Searching among crystals of space group Pmmm that contain oxygen for a given volume per atom

Candidates from a set of 10 crystals of space group Pmmm that contain oxygen are calculated in turn, with MACE-MPA-0+D3(BJ) in MACE, until one has a volume per atom within 0.1 Å³ of 10.5 Å³. For all candidates, the mean atomic mass is known in advance. The values are as follows.

```
candidate   mean atomic mass (u)
SrCaTiSnO6                  39.0
BaSrZrSnO6                  53.1
ZrSnO4                      45.7
ZrSiO4                      30.6
HfSiO4                      45.1
SiSn3O8                     42.7
TiSiO4                      23.3
SnSiO4                      35.1
BaSrZrTiO6                  46.0
SiGeSn2O8                   38.8
```

Previous results for crystals of space group Pmmm that contain oxygen relate the two properties. Those with a higher mean atomic mass mostly have a larger volume per atom, and this directs the choice.

For the first candidate, SnSiO4, the calculated volume per atom is 10.3 Å³. The value lies below the target. Next comes SiGeSn2O8, which has a higher mean atomic mass, namely 38.8 u, and gives 10.5 Å³. The result matches the target of 10.5 Å³ within the tolerance. This crystal is the one looked for.